The goal here is to find, among 13 point defects in crystals that contain selenium, one with a change in volume per atom of 0.82 %, within 0.20 %. Candidates were calculated one after another with PBE+D3(BJ) in VASP 6.6.1.

The distance to the site's neighbours of each candidate is known from earlier calculations and listed below.

| candidate | crystal structure | defect | mean distance to neighbours (Å) |
|---|---|---|---|
| ZrHfTi2Se8 | P2/m | P-doped, cell of 24 atoms | 2.55 |
| W2SeS3 | Pmn2_1 | I-doped, cell of 24 atoms | 2.78 |
| TiSnSe2S2 | P3m1 | In-doped, cell of 24 atoms | 2.59 |
| TiSnSe4 | P-3m1 | Al-doped, +1% biaxial strain in the (0001) plane, cell of 24 atoms | 2.58 |
| WSeS | P-3m1 | I-doped, cell of 24 atoms | 2.78 |
| HfSeS | P-3m1 | Sn-doped, cell of 36 atoms | 2.71 |
| Sn4Se7S | P3m1 | As-doped, cell of 36 atoms | 2.71 |
| Hf4Te3Se3S2 | P3m1 | Sb-doped, cell of 36 atoms | 2.83 |
| WMo3Se2S6 | Cm | Ta-doped, cell of 24 atoms | 2.47 |
| GaInTeSe | P-6m2 | As-doped, cell of 32 atoms | 2.45 |
| ScNbSe2S2 | P3m1 | I-doped, cell of 24 atoms | 2.85 |
| WMoSe2S2 | P-6m2 | Ga-doped, cell of 24 atoms | 2.56 |
| MoSeS | P-3m1 | 25% N, −3% biaxial strain in the (0001) plane | 2.04 |

The choice is guided by earlier results for point defects in crystals that contain selenium. In these, crystals with a larger distance to the site's neighbours mostly also have a larger change in volume per atom.

The search begins with P-doped ZrHfTi2Se8, which gives -1.63 %. Since the value is too low, the next candidate should have a larger distance to the site's neighbours. That is I-doped W2SeS3, at 2.78 Å, and it yields 1.66 %. Above the target, so the search turns to a smaller distance to the site's neighbours. For Sn-doped HfSeS, with a distance to the site's neighbours of 2.71 Å, the result is 0.93 %. The search is finished: this is the crystal that was sought, found after three runs.